The question addressed here is at which biaxial strain in the (001) plane the volume per atom of PtIrTe2S2 (Cm) reaches 20.17 Å³, within 0.02 Å³, and it is answered by PBE+D3(BJ) calculations in VASP 6.6.1. Calculations are available only at -0.75, 0, +0.75 and +1.5 %, so the answer can be given only in terms of these settings.

Starting at 0 %, the first run returns 19.99 Å³.

It is established that stretching a crystal usually gives it more volume. As the value found up to this point is too low, the search continued at +0.75 %, where the calculation gave 20.16 Å³.

This falls within the tolerance around the target of 20.17 Å³, so the search closes after two runs.